## Which of the crystals of space group Cm has the wanted minimum direct gap

Among 13 crystals of space group Cm, I looked for one with a minimum direct gap of 5.06 eV, give or take 0.10 eV. Each candidate was calculated separately with r2SCAN in VASP. The table lists the mean atomic mass of each candidate, which was known beforehand:

```
candidate	mean atomic mass (u)
Ga6SbAs3P2	68.90
GeSnTe2	111.63
LiZrTiBiO6	45.10
MgZn2CdTe4	97.23
Mg7Te5SeS	65.65
AlGa5Sb6	92.18
Al3GaS6	34.30
Li3AlGa2Se3S3	43.36
Ga5InP6	54.11
Sc4HfSi2GeO14	32.32
Cd4Te2SeS	101.98
Ga2Se2S	65.89
Ag2HgSiTe3S	107.41
```

Earlier results for crystals of space group Cm show that a higher mean atomic mass mostly goes with a smaller minimum direct gap, so that's a useful guide for picking the next candidate.

1. LiZrTiBiO6 comes first, at 3.50 eV.
2. That's too low, so next is a crystal with a lower mean atomic mass: Sc4HfSi2GeO14, at 32.32 u. It gives 5.03 eV.

It's within the tolerance, so this is the one. Total: two runs.